Question: which of 12 crystals that contain titanium has a density of 8.68 g/cm³, within 0.10 g/cm³? The density is calculated with r2SCAN in the unnamed code, one candidate at a time.

Known mean atomic mass for each candidate:

| candidate | mean atomic mass (u) |
|---|---|
| HfTi2Pb3O9 (Cm) | 69 |
| TiCu (P4/nmm) | 56 |
| BaLa2TiO6 (R32) | 56 |
| TiCo2Mo (Cmmm) | 65 |
| La2TiFeS6 (Fm-3m) | 57 |
| ZrTiNbN3 (P3m1) | 46 |
| TiCu4Ag (F-43m) | 68 |
| HfTi2VSi4 (Pmmm) | 55 |
| Hf2Ti2NbC2N3 (Imm2) | 61 |
| TiNiSi (half-Heusler) | 45 |
| HfTiSi3Ge (C2) | 64 |
| Ti12TlSnPb2 (P-6m2) | 82 |

The choice follows a trend seen in earlier results for crystals that contain titanium. There, a higher mean atomic mass mostly means a higher density.

1. The search starts with TiCo2Mo. The result is 8.55 g/cm³.
2. The result is below the target. TiCu4Ag has a higher mean atomic mass (68 u) and is tried next. It gives 8.62 g/cm³.

This is the one that was looked for, with the target of 8.68 g/cm³ met.